The question is which of 11 crystals that contain oxygen has a volume per atom within 0.70 Å³ of 15.71 Å³. Calculations with PBE in the unnamed plane-wave code are made for one candidate after another. The following table lists the mean atomic mass, which is known for every candidate.

\begin{tabular}{lr}
\hline
candidate & mean atomic mass (u) \\
\hline
CaC4O4 (I4\_1/amd) & 16.90 \\
Ge2Sb2O (I4/mmm) & 80.96 \\
Cu4O (P6/mmm) & 54.04 \\
La3YO2 (R-3m) & 89.61 \\
Sr5AlO2 (P4/mmm) & 62.14 \\
Ga2O3 (I4/mmm) & 37.49 \\
Mg5ZnO6 (P-3m1) & 23.57 \\
FeO2 (P6/mmm) & 29.28 \\
CdPbO2 (P-3m1) & 87.90 \\
MgCd3O4 (Cmmm) & 53.19 \\
CuCrO2 (chalcopyrite) & 36.88 \\
\hline
\end{tabular}

Earlier results for crystals that contain oxygen show that those with a higher mean atomic mass mostly have a larger volume per atom. This guides the choice of candidates. Beginning with Mg5ZnO6, the calculated volume per atom is 9.71 Å³. Since the result is too low, MgCd3O4 is chosen next for its higher mean atomic mass of 53.19 u. It yields 12.66 Å³. Line through the last two results: mean atomic mass ≈ 83.81 u. Nearest candidate left is Ge2Sb2O at 80.96 u. It gives 22.96 Å³. A straight line through the last two results puts the target at a mean atomic mass of about 61.41 u. Of the crystals left, Sr5AlO2 comes nearest (62.14 u) and gives 27.07 Å³. The result for Sr5AlO2 moved away from the target, against the rule of thumb. The mean atomic mass is therefore not all that counts. Since the result lies above the target, a crystal with a lower mean atomic mass is taken next: Cu4O, at 54.04 u, which gives 15.28 Å³. This value is within the tolerance. The search thus ends after five runs with this crystal.